### Which biaxial strain in the (001) plane yields the wanted band gap for Ti3Pt3SiGe2 (I-4m2)

The band gap of Ti3Pt3SiGe2 (I-4m2) should come to 0.578 eV, within 0.020 eV. The biaxial strain in the (001) plane that achieves this is sought with PBE in VASP 6.6.1. At 0, +1.5, +3 and +4.5 % a run is possible, and at no other setting.

Starting at 0 % yields 0.873 eV.

Already at an end of the range, the first run gave a value that is too high. That leaves settings on one side only. Next is +1.5 %, which gives 0.775 eV.

The last two results, joined by a straight line, point to about +4.5 %. At +4.5 %, the closest setting, the value is 0.570 eV.

With 0.570 eV, the run at +4.5 % meets the target. This took three runs in all.